This section follows a search for the biaxial strain in the (100) plane at which the density of HfO2 (P4_2/nmc) equals 10.43 g/cm³ within 0.03 g/cm³, using HSE06 in VASP 6.6.1. Runs exist for -2.4, -1.2, 0, +1.2 and +2.4 % and for no other settings, so the question has to be answered on this grid.

Our first run is at 0 %. It gives 10.73 g/cm³. Our current result is too high. We know from physics that stretching a crystal usually lowers its density. This points to +2.4 % as the next setting, and the calculation gives 10.42 g/cm³.

The result therefore meets the target of 10.43 g/cm³ within the tolerance, and we end the search. If we interpolate between the runs, the value 10.43 g/cm³ itself is reached at roughly +2.32 %.